### A search among films with (11-20) faces for a chosen ionisation energy

Among 12 films with (11-20) faces, a crystal with an ionisation energy of 5.337 eV, within 0.080 eV, was sought. Candidates were calculated one after another with LAK in VASP. Before these calculations, the structures had been relaxed using PBEsol.

The band gap of each candidate was already known from earlier calculations and is listed below.

```
candidate,crystal structure,film,band gap (eV)
CaMgTe2(11-20),P3m1,9.5 Å,3.05
MgGeN2(11-20),P3m1,9.6 Å,1.39
AlN(11-20),wurtzite,9.3 Å,3.55
Ga5Sb2As2P(11-20),R3m,6.2 Å,0.47
AlGaO3(11-20),R3c,9.8 Å,2.90
ZnCdSeS(11-20),P3m1,8.1 Å,2.68
LiInTe2(11-20),P3m1,9.0 Å,1.66
MgO(11-20),P6_3/mmc,10.5 Å,3.60
InAgGe2O6(11-20),R-3,10.4 Å,1.73
InAlN2(11-20),R3m,8.3 Å,1.29
Be3Si3SbP5(11-20),–,"11 Å, Sb at the surface",0.58
InAgO2(11-20),R-3m,4.9 Å,0.96
```

In selecting candidates, I relied on the trend found earlier for films with (11-20) faces: those with a larger band gap mostly showed a higher ionisation energy.

For the first candidate, CaMgTe2(11-20), the calculation gave an ionisation energy of 5.687 eV.

As the result lay above the target, ZnCdSeS(11-20) was taken next for its smaller band gap of 2.68 eV, and it gave 6.346 eV.

With ZnCdSeS(11-20), the value moved further from the target, against expectation. This indicated that other factors besides the band gap played a part, and the search continued. Since the result was too high, the next candidate was chosen with a smaller band gap. This was InAlN2(11-20) (1.29 eV), which gave 5.337 eV.

This crystal met the target within the tolerance, which concluded the search after three runs.